**Finding the share of B replaced by Al that gives B2AsP (P-4m2) a set volume per atom**

The task was to find the share of B replaced by Al that brought the volume per atom of B2AsP (P-4m2) to 18.8 Å³, within 0.4 Å³. Calculations were done with LDA in CP2K. The available runs covered 0, 25, 75 and 100 % and no other settings.

Starting at 100 %, we obtained 21.1 Å³. Because the first run, at an extreme setting, already gave a value that was too high, the search could only move in one direction. 75 % came next and gave 18.6 Å³. This met the target of 18.8 Å³ within the tolerance after two runs in total. Interpolated between the runs, 18.8 Å³ itself corresponded to about 77.0 %.